At which biaxial strain in the (001) plane does the mean nearest-neighbour distance of CdTe (rock salt) reach 2.996 Å, within 0.007 Å? This question is answered by calculations with r2SCAN in VASP. Runs are available at -4.5, -3, -1.5 and 0 % and at no other settings.

We begin at 0 % and obtain 3.042 Å.

Because the current value is too high and stretching a crystal usually moves its atoms apart, the setting is moved accordingly. The run at −3 % gives 2.951 Å.

The last two runs suggest, by a linear estimate, a setting of about −1.5 %. The closest one available is −1.5 %, and it yields 2.997 Å.

This agrees with the target of 2.996 Å within the tolerance, which concludes the search after three runs.